The task is to find, among 13 crystals of space group P-3m1 that contain tin, a crystal whose elastic constant C11 is 136.6 GPa to within 3.0 GPa. The elastic constant C11 is computed with r2SCAN in the unnamed plane-wave code, one crystal after another.

The table below lists the volume per atom for each candidate, taken from earlier calculations.

\begin{tabular}{lr}
\hline
candidate & volume per atom (Å³) \\
\hline
PdPtSn2 & 20.226 \\
NiPdSn2 & 18.525 \\
NiAgSn2 & 19.794 \\
AgPdSn2 & 21.545 \\
CuAgSn2 & 20.850 \\
CuPdSn2 & 19.328 \\
Sn3SeS2 & 25.404 \\
Ba3ZrSn2O9 & 14.342 \\
ZnNiSn2 & 19.002 \\
SiSn5 & 32.599 \\
SnPb2Se3 & 28.770 \\
CuAuSn2 & 20.639 \\
AgAuSn2 & 23.180 \\
\hline
\end{tabular}

Previous results for crystals of space group P-3m1 that contain tin indicate that the elastic constant C11 is mostly lower when the volume per atom is larger. That helps us choose among the candidates.

For Ba3ZrSn2O9, the first crystal we calculate, the elastic constant C11 is 293.8 GPa. The value exceeds the target. Next is SnPb2Se3, with a larger volume per atom, namely 28.770 Å³. The calculation gives 89.7 GPa. From the last two results, a linear estimate gives a volume per atom of about 25.455 Å³. Among the crystals not yet calculated, Sn3SeS2 is closest with 25.404 Å³. Its result is 96.9 GPa. With the value too low, the next choice is AgPdSn2, which has a smaller volume per atom of 21.545 Å³ and gives 103.7 GPa. As the value falls short of the target, the next candidate is chosen with a smaller volume per atom. This is ZnNiSn2 (19.002 Å³), which yields 138.1 GPa. The search ends here, since this is the crystal we wanted.